# Search over strain along [111] under uniaxial stress for a chosen transverse strain of Mg2Si (antifluorite)

For Mg2Si (antifluorite), the strain along [111] under uniaxial stress that gives a transverse strain of −0.195 %, within 0.030 %, is sought with PBEsol calculations in VASP 6.6.1. Runs can be made at -1.6, -0.8, +0.8 and +1.6 % and at no other settings.

At −0.8 %, the result is 0.144 %. Because a crystal that is stretched in one direction usually shrinks across it, a value that is too high points to +0.8 %. That setting gives −0.139 %. The last step went the right way but not far enough. At +1.6 %, further on, the result is −0.274 %. Neither +0.8 % nor +1.6 % gives a result within tolerance of the target, −0.195 %, although the target lies between their results. The nearer one is +0.8 % (−0.139 %). By a straight line between the two, the target would be reached at about +1.13 %.